# Selecting from crystals that contain tin by target volume per atom

Among 14 crystals that contain tin, the task is to find a crystal whose volume per atom is 22.69 Å³ to within 0.90 Å³. The volume per atom is calculated with PBE, in GPAW, candidate by candidate.

Each candidate's mean atomic mass is known in advance:

```json
[
  {"candidate": "Mg3SiSn2N6 (P31m)", "mean atomic mass (u)": 35},
  {"candidate": "Ga3Sn (Cm)", "mean atomic mass (u)": 82},
  {"candidate": "Si2GeSnO8 (Pmmm)", "mean atomic mass (u)": 31},
  {"candidate": "PtSn2 (fluorite)", "mean atomic mass (u)": 144},
  {"candidate": "RbNaSn2I6 (P4/mmm)", "mean atomic mass (u)": 111},
  {"candidate": "Cd2SnF6 (I4/mmm)", "mean atomic mass (u)": 51},
  {"candidate": "CeLuSn6 (P4/mmm)", "mean atomic mass (u)": 128},
  {"candidate": "MnCr3GaSn (P4mm)", "mean atomic mass (u)": 67},
  {"candidate": "Si8GeSnC2 (Cm)", "mean atomic mass (u)": 37},
  {"candidate": "Si3Ge4Sn (R3m)", "mean atomic mass (u)": 62},
  {"candidate": "Ge5Sn (I-4m2)", "mean atomic mass (u)": 80},
  {"candidate": "Hf6Sn2B (P-62m)", "mean atomic mass (u)": 147},
  {"candidate": "SrSnTe3 (P6_3/mmc)", "mean atomic mass (u)": 118},
  {"candidate": "SnS (rock salt)", "mean atomic mass (u)": 75}
]
```

The choice is guided by earlier results for crystals that contain tin: where the mean atomic mass is higher, the volume per atom is mostly larger too.

The first candidate is Si8GeSnC2, with a volume per atom of 17.87 Å³.

That is too low. The next candidate has a higher mean atomic mass: Cd2SnF6 (51 u), which gives 14.65 Å³.

Against the rule of thumb, Cd2SnF6 lands further from the target. The mean atomic mass alone does not decide the outcome, and the search goes on. As the value is below the target, Ga3Sn is chosen next for its higher mean atomic mass of 82 u. It yields 23.20 Å³.

Close enough to 22.69 Å³, so this crystal is the one looked for.